Which of 16 crystals that contain tantalum has a formation energy of -2.0830 eV/atom, within a tolerance of 0.0800 eV/atom? To answer this, the formation energy of individual candidates is calculated in turn with MACE-MPA-0 in MACE.

Previous calculations have established the mean nearest-neighbour distance of each candidate. The table below presents these values.

\begin{tabular}{lrr}
\hline
candidate & structure & mean nearest-neighbour distance (Å) \\
\hline
TaRhWMo & F-43m & 2.7449 \\
ZrTaC & P3m1 & 2.2365 \\
TaCo2Ru & P4/mmm & 2.6404 \\
Ta2VN3 & P-6 & 2.0391 \\
TaNb & Cmmm & 2.8404 \\
TaNbAg2O6 & R-3 & 2.0977 \\
TaMn4Al8 & I4/mmm & 2.5464 \\
Ta3Ge & Pm-3n & 2.6293 \\
SrLi2TaNbSe7 & Cmmm & 2.6114 \\
Ta3Nb5 & Pmmm & 2.8330 \\
TaMo3 & Pm-3n & 2.6239 \\
Ta2W3 & C2/m & 2.7432 \\
TaNbGa2Fe4 & R-3m & 2.5772 \\
Ta3NbC4 & C2/m & 2.2334 \\
Y2TaNbO8 & P1 & 2.0423 \\
TaNbC2 & Pmm2 & 2.2738 \\
\hline
\end{tabular}

The choice of candidates draws on earlier results for crystals that contain tantalum, which indicate that a larger mean nearest-neighbour distance mostly goes together with a higher formation energy.

1. The search begins with Ta2W3, for which the calculation gives -0.0752 eV/atom.
2. To lower the result, a candidate with a smaller mean nearest-neighbour distance is selected, namely TaNbAg2O6 (2.0977 Å). It yields -2.0380 eV/atom.

As this value is within the tolerance of the target, the search is concluded, and this crystal is the one sought.